The aim was a lattice parameter a of 5.577 Å for HfTi2Pb3O9 (Cmmm), with a tolerance of 0.004 Å, reached by varying the pressure. All runs were done in UPET at the PET-MAD-S 1.6 level. Runs were available for 0, 2, 4 and 8 GPa, and only for these.

A first run was made at 2 GPa. It gave 5.637 Å.

It is known that pressure usually shortens the lattice parameters. With the value too high, 4 GPa was chosen next and gave 5.615 Å.

Taking a straight line through the previous two runs, the target lay at about 7.5 GPa. 8 GPa was the nearest setting available and gave 5.576 Å.

Since this met the target within the tolerance, the search was complete after three runs.